### Selecting from crystals of three elements by band gap

Among 13 crystals of three elements, we look for a band gap of 1.0 eV, allowing a tolerance of 0.2 eV. The band gap is computed with PBE0 in VASP, one candidate at a time. Relaxation of the crystal structures had been carried out earlier, with r2SCAN.

For all candidates, the mean atomic mass is known in advance, as given in the following table.

| candidate | structure | mean atomic mass (u) |
|---|---|---|
| B5Sb2P3 | R3m | 39.05 |
| CsTaS3 | P6_3mc | 82.01 |
| K2SeBr6 | Fm-3m | 70.73 |
| YScO3 | R-3c | 36.37 |
| MgWS4 | P2/c | 56.06 |
| In7As6P | R3 | 91.73 |
| CdCO3 | R-3c | 34.48 |
| Lu4Ti3O12 | R-3 | 54.50 |
| SrSnO3 | Imma | 50.87 |
| W2MoO9 | Cmmm | 50.64 |
| Mg4Te3Se | P-43m | 69.87 |
| Be2TeSe | I-42d | 56.15 |
| AlBN2 | Pca2_1 | 16.45 |

For crystals of three elements, earlier results indicate that the band gap is mostly smaller when the mean atomic mass is higher. The search makes use of this. A first calculation for SrSnO3 yields 4.2 eV. Because this is too high, the search moves to In7As6P, a crystal with a higher mean atomic mass of 91.73 u. Its result is 1.2 eV. With this result, the crystal sought has been found, after two runs in total.